Using VASP with LDA, a series of runs for Hf3Si3N8 (Imm2) was made to locate the pressure that gives a band gap of 1.61 eV to within 0.01 eV. Only the settings 0, 4, 8 and 16 GPa were accessible in the calculations.

The search begins at 0 GPa, where the result is 1.51 eV. At the outermost setting the value already fell short of the target, which leaves settings on one side only. Of these, 8 GPa is run next, with a result of 1.61 eV. With this value inside the tolerance, the search is complete.